## Search among crystals that contain hafnium for a specified value of the minimum direct gap

Among 8 crystals that contain hafnium, the one with a minimum direct gap of 2.6 eV, within 0.2 eV, is sought. The minimum direct gap is calculated for one candidate at a time with r2SCAN+rVV10 in VASP.

For each candidate, the mean nearest-neighbour distance has been obtained in earlier calculations. These values are collected in the table below.

```
candidate        mean nearest-neighbour distance (Å)
HfSnSe4 (P-3m1)                                 2.69
ZrHf3O8 (P-4m2)                                 2.06
HfSiGeO6 (P2)                                   1.69
HfIN (R-3m)                                     2.43
MgHfN2 (R-3m)                                   2.21
HfPtSe4 (C2/m)                                  2.57
HfSiO4 (P-6m2)                                  1.69
HfSeS (Pm)                                      2.58
```

For crystals that contain hafnium, a larger mean nearest-neighbour distance has been found in earlier results to go mostly with a smaller minimum direct gap, and the selection was guided accordingly. The calculation for HfSnSe4, chosen as the first candidate, gives 1.3 eV. With the result below the target, HfIN is selected next for its smaller mean nearest-neighbour distance of 2.43 Å. This yields 2.5 eV. This is within the tolerance of the target, 2.6 eV, and this crystal is therefore identified as the one sought. The search ended after two runs.